Finding the biaxial strain in the (001) plane that gives C (diamond) a chosen maximum zone-centre phonon frequency without LO shift

Which biaxial strain in the (001) plane gives C (diamond) a maximum zone-centre phonon frequency without LO shift of 1355.91 cm⁻¹? A deviation of up to 4.00 cm⁻¹ is accepted. The maximum zone-centre phonon frequency without LO shift is calculated with PBEsol in VASP. Calculations can be done for -2, -1, 0, +1 and +2 % and for no other setting.

Start at 0 %. This gives 1305.96 cm⁻¹. The value is too low. One run cannot tell the direction. We try +2 % next and get 1273.17 cm⁻¹. A straight line through the last two runs reaches the target near -3.0 %. The nearest available setting is -2 %, which gives 1356.02 cm⁻¹. The target is 1355.91 cm⁻¹, and this result lies within the tolerance. We stop here.